We wish to determine the biaxial strain in the (001) plane for which SrSnO3 (I4/mcm) has a density of 6.516 g/cm³, allowing a tolerance of 0.030 g/cm³. Each trial is a calculation with HSE06, carried out in VASP 6.6.1. Runs may be carried out at -3, -1.5, 0, +1.5 and +3 %, and at no other settings.

We begin at +1.5 %, which yields 6.256 g/cm³.

We know from physics that stretching a crystal usually lowers its density. With the present value too low, the appropriate next setting is -1.5 %, and the calculation there gives 6.508 g/cm³. The result is within the tolerance, so the target of 6.516 g/cm³ is met and no further runs are needed.